## Finding the biaxial strain in the (100) plane that gives Sr2HfRuO6 (I4/m) the wanted mean nearest-neighbour distance

The task is to find out at which biaxial strain in the (100) plane the mean nearest-neighbour distance of Sr2HfRuO6 (I4/m) equals 2.0966 Å, within 0.0020 Å, using calculations with PBEsol in VASP. One practical point before we go on: calculations can be done only at -2, -1, 0, +1 and +2 %.

At +2 %, the first calculation gives 2.1225 Å. The value so far is too high. Since stretching a crystal usually moves its atoms apart, the next run uses +1 %, and it gives 2.1162 Å. A straight line through the last two runs reaches the target at about -2.1 %. The nearest setting available is -2 %, and it gives 2.0854 Å. If we draw a straight line through the last two results, it hits the target at about -0.9 %. We run the nearest available setting, -1 %, and get 2.0975 Å. This result is within the tolerance, and we are done after four runs.